Which of 12 crystals of space group Cmmm reaches a formation energy of −1.73 eV/atom, within 0.09 eV/atom? TPSS calculations in VASP 6.6.1 test one candidate at a time. The mean nearest-neighbour distance of every candidate is known from earlier calculations and listed below.

```
candidate  mean nearest-neighbour distance (Å)
InWO4                                     2.00
AgMo                                      2.66
GeSnO4                                    1.95
HfSi                                      2.72
NbSi                                      2.60
Ni5Si3                                    2.35
NaLiTa2S6                                 2.51
HfGeO4                                    1.96
Ga3Ni5                                    2.45
SiGeO4                                    1.82
NaLiTa2O6                                 2.08
Ta2O5                                     1.95
```

The choice is guided by earlier results for crystals of space group Cmmm: a larger mean nearest-neighbour distance has mostly come with a higher formation energy.

1. AgMo comes first. Its formation energy is 0.50 eV/atom.
2. The result is too high. Next comes InWO4, whose mean nearest-neighbour distance is smaller (2.00 Å). It gives −1.77 eV/atom.

This crystal is the one the search was looking for.